**Locating the strain along [100] under uniaxial stress at which SrLi2SnS4 (I-42m) reaches a target mean nearest-neighbour distance**

Search over strain along [100] under uniaxial stress for SrLi2SnS4 (I-42m). Goal: mean nearest-neighbour distance 2.5206 Å ± 0.0007 Å. Each run uses PBE+D3(BJ) in SIESTA. Runs are available only at -1.2, 0, +1.2 and +2.4 %.

First run, at 0 %: 2.5175 Å.

The result so far is too low, and stretching a crystal usually moves its atoms apart. This points to +2.4 %, which gives 2.5235 Å.

The last two runs, joined by a straight line, put the target near +1.2 %. The run at +1.2 %, the closest setting available, gives 2.5205 Å.

The target was 2.5206 Å. This result is within tolerance, and the search stops here.